Which of the films with (110) faces comes closest to the wanted ionisation energy

Which of 9 films with (110) faces has an ionisation energy of 5.303 eV, within 0.040 eV? To find out, we calculate the ionisation energy for one candidate after another with HSE06 in VASP. These calculations start from structures that had already been relaxed with PBEsol.

We start from the band gap of each candidate, which earlier calculations provide, as shown in the following table.

```json
[
  {"candidate": "NaLiCl2(110)", "crystal structure": "P4/mmm", "film": "10.7 Å", "band gap (eV)": 6.592},
  {"candidate": "SiGe(110)", "crystal structure": "zinc blende", "film": "9.8 Å, H-capped", "band gap (eV)": 1.726},
  {"candidate": "Ga2SbP(110)", "crystal structure": "–", "film": "9 Å, P at the surface", "band gap (eV)": 1.076},
  {"candidate": "SiC(110)", "crystal structure": "zinc blende", "film": "10.8 Å, H-capped", "band gap (eV)": 2.746},
  {"candidate": "GaAs(110)", "crystal structure": "zinc blende", "film": "22.0 Å", "band gap (eV)": 1.486},
  {"candidate": "SnS(110)", "crystal structure": "rock salt", "film": "8.1 Å", "band gap (eV)": 1.308},
  {"candidate": "AlCuTe2(110)", "crystal structure": "I-42d", "film": "4.2 Å", "band gap (eV)": 2.505},
  {"candidate": "Al3Sb2P(110)", "crystal structure": "–", "film": "13 Å, P at the surface", "band gap (eV)": 1.229},
  {"candidate": "ZrNF(110)", "crystal structure": "half-Heusler", "film": "7.3 Å", "band gap (eV)": 4.441}
]
```

Since earlier results for films with (110) faces show that those with a larger band gap mostly have a higher ionisation energy, we let the band gap guide which candidate comes next.

The search begins with NaLiCl2(110), at 7.722 eV.

Because the result is too high, we choose GaAs(110) next, whose band gap of 1.486 eV is smaller. Its value is 5.291 eV.

This crystal therefore fulfils the search, which ends after two runs.